## Matching a required density within a set of crystals that contain tellurium

The task is to find which of 11 crystals that contain tellurium has a density of 5.3 g/cm³, within 0.1 g/cm³. The density is calculated with MACE-MPA-0 in MACE 0.3.16, one candidate at a time. For every candidate the mean atomic mass is already known, and the table below lists it.

```
candidate	structure	mean atomic mass (u)
HgTe	wurtzite	164
Cd5TeSe4	I-4m2	101
Sn3PbTe4	Pm-3m	134
ZnPbTe2	R-3m	132
FeTe	NiAs type	92
Zn2CdHg3Te6	Cm	134
Sc6VTe2	P-62m	64
Mg6CdTe5Se2	R3m	75
FeNi2Te4	spinel	98
Zn6TeSO4	Cm	51
MoTeO6	P4/mmm	40
```

Earlier results for crystals that contain tellurium show that those with a higher mean atomic mass mostly have a higher density. This guides the choice of the next candidate. We begin with Sc6VTe2 and obtain 4.7 g/cm³. The result lies below the target. We therefore turn to a crystal with a higher mean atomic mass, namely Mg6CdTe5Se2 (75 u), and obtain 3.8 g/cm³. Against expectation, Mg6CdTe5Se2 ends up further from the target. The mean atomic mass is a guide, not a law, and the search continues. To bring the value up, we move to a higher mean atomic mass and take Cd5TeSe4, at 101 u. The calculation gives 5.3 g/cm³. With this, the crystal that matches the target of 5.3 g/cm³ has been found.